Worked exercise: from a list of 9 sheets that contain carbon, identify one with a band gap of 3.1 eV, give or take 0.1 eV. The calculations use PBE+D3(BJ) in GPAW 26.7.0 and are done one by one. Earlier calculations have provided the mean nearest-neighbour distance for every candidate. These are collected in the following table.

\begin{tabular}{lrr}
\hline
candidate & form & mean nearest-neighbour distance (Å) \\
\hline
VSbC2 & single layer & 2.0000 \\
As2TeC2 & 2 layers & 2.0696 \\
Nb2CS2 & 2 layers & 2.3257 \\
K2Pb3C3O9F2 & 2 layers & 1.7116 \\
NbSbC2 & single layer & 2.0907 \\
WTeC & 3 layers & 2.2882 \\
TaPC2 & single layer & 1.9505 \\
Ge2CO2 & single layer & 1.8555 \\
SiPbCS & 2 layers & 2.0341 \\
\hline
\end{tabular}

For sheets that contain carbon, earlier results indicate that the band gap is mostly smaller where the mean nearest-neighbour distance is larger. We let this steer the search.

For the first candidate, Ge2CO2, we obtain a band gap of 1.7 eV. The target has not been reached, and so the next choice is K2Pb3C3O9F2, with a smaller mean nearest-neighbour distance (1.7116 Å). This gives 3.1 eV. That matches the target of 3.1 eV, so this crystal is the one sought.